Using PET-OMAD-S in UPET, we search for the biaxial strain in the (010) plane that brings the mean nearest-neighbour distance of NbZn2BiN4 (Pm) to 2.004 Å, accepting any result within 0.001 Å. We can run the calculation at -1.5, -0.75, 0, +0.75 and +1.5 %, but not at settings between these values.

The first run, at 0 %, gives 1.996 Å. Our current value was too low. Physics helps here: stretching a crystal usually moves its atoms apart. That fixes the side of the next setting, +0.75 %, and the run there gave 2.003 Å. That meets the target of 2.004 Å within the tolerance, which ends the search after two runs.